The task is to find, among 8 crystals of space group P-3m1 that contain silicon, one with a density of states near the Fermi level of 0.54 states/eV per atom within 0.01 states/eV per atom. Each candidate is calculated in turn with PBE in the unnamed plane-wave code.

For all candidates, the mean atomic mass is given below:

| candidate | mean atomic mass (u) |
|---|---|
| BaCaSi4 | 48 |
| Co2NiSi6 | 38 |
| BaEuSi4 | 67 |
| SrAl2GaSi | 48 |
| YNbBe2Si2 | 43 |
| MgCu2SiS4 | 38 |
| MgCu2SiSe4 | 62 |
| BaSrSi4 | 56 |

Earlier results for crystals of space group P-3m1 that contain silicon show that those with a higher mean atomic mass mostly have a higher density of states near the Fermi level. This guides the choice of the next candidate.

1. The first candidate is SrAl2GaSi, with a density of states near the Fermi level of 0.31 states/eV per atom.
2. Too low. Next is BaEuSi4, chosen for its higher mean atomic mass of 67 u, and it gives 0.54 states/eV per atom.

Match found. The search is complete after two runs.